The target is a mean nearest-neighbour distance of 2.0324 Å for LaTaO4 (Cmc2_1), with a tolerance of 0.0004 Å. The setting varied is biaxial strain in the (001) plane, and each point is calculated with PBE in CP2K. Only 0, +0.5, +1 and +1.5 % can be used as settings for the runs.

Starting from 0 % gives 2.0265 Å. Because stretching a crystal usually moves its atoms apart, a value that is too low points to +0.5 % as the next setting. That run gives 2.0292 Å.

A straight line through the two latest results crosses the target at roughly +1.09 %. With +1 % as the nearest available setting, the run gives 2.0322 Å. With the result this close to 2.0324 Å, within the tolerance, no further runs are needed. The search took three runs.